**Among crystals that contain sulfur: which crystal has the maximum zone-centre phonon frequency without LO shift we need**

Here we search 10 crystals that contain sulfur for a maximum zone-centre phonon frequency without LO shift of 318 cm⁻¹. The tolerance is 10 cm⁻¹. We calculate one candidate after the other with PET-OMat-S in UPET 0.3.1. First, the mean nearest-neighbour distance of every candidate. Earlier calculations give these values:

```
candidate          mean nearest-neighbour distance (Å)
Ba2TaBiS6 (R-3)                                   2.63
CuSbS2 (R3m)                                      2.38
MgHgS2 (P3m1)                                     2.51
MgZnSeS (P3m1)                                    2.46
HgS (zinc blende)                                 2.60
Zn3SnS4 (P4/mmm)                                  2.51
YTlS2 (R-3m)                                      2.89
MgCd5SeS5 (P31m)                                  2.54
Be4CdTeS4 (R3m)                                   2.19
SnSO (P4/nmm)                                     2.41
```

Earlier results for crystals that contain sulfur show that those with a larger mean nearest-neighbour distance mostly have a lower maximum zone-centre phonon frequency without LO shift. We use this to guide the choice.

1. We start with Be4CdTeS4. The result is 612 cm⁻¹.
2. That is too high. So next we pick a crystal with a larger mean nearest-neighbour distance: MgCd5SeS5, at 2.54 Å. It gives 313 cm⁻¹.

This is the crystal we were looking for.